# Films that contain rubidium with a prescribed ionisation energy

Among 12 films that contain rubidium, one with an ionisation energy of 6.08 eV, within 0.10 eV, is sought. Candidates are calculated one at a time with r2SCAN in VASP. The crystal structures had been relaxed beforehand with PBEsol.

For each candidate the band gap is known from earlier calculations and appears in the following table.

| candidate | crystal structure | film | band gap (eV) |
|---|---|---|---|
| Rb2CaH4(001) | – | 15 Å, H at the surface | 3.7 |
| Rb2LiRhCl6(10-10) | P-3m1 | 17.9 Å | 2.1 |
| Cs2RbKS6(010) | Cm | 15.3 Å | 1.7 |
| RbKCl2(110) | – | 9 Å, Rb at the surface | 5.2 |
| RbTiPBr2(11-20) | P-6m2 | 4.2 Å | 0.7 |
| Rb4PdPtC4(010) | C2/m | 8.0 Å | 0.9 |
| Rb2CdCl4(100) | I4/mmm | 13.0 Å | 3.8 |
| RbFeS2(001) | C2/c | 9.5 Å | 0.2 |
| CsRbCl2(110) | P4/mmm | 13.5 Å | 5.3 |
| CsRbPt3S4(110) | Fmm2 | 5.5 Å | 0.4 |
| RbAuS(100) | Cmcm | 16.5 Å | 2.3 |
| Rb2CaH3Br(001) | – | 15 Å, Br at the surface | 4.1 |

In films that contain rubidium, as earlier results show, the ionisation energy mostly rises with the band gap, being higher where the band gap is larger, and the choice follows this.

The search starts with Rb2LiRhCl6(10-10), which gives 5.56 eV.

Since the result is too low, Rb2CaH4(001) is taken next, with its larger band gap of 3.7 eV. It gives 4.23 eV.

Contrary to the rule of thumb, Rb2CaH4(001) lies further from the target, which shows that the band gap does not decide alone. The search continues. Since the result is too low, CsRbCl2(110) is taken next, with its larger band gap of 5.3 eV. It gives 6.04 eV.

This is the crystal in question, and no further candidates need be examined.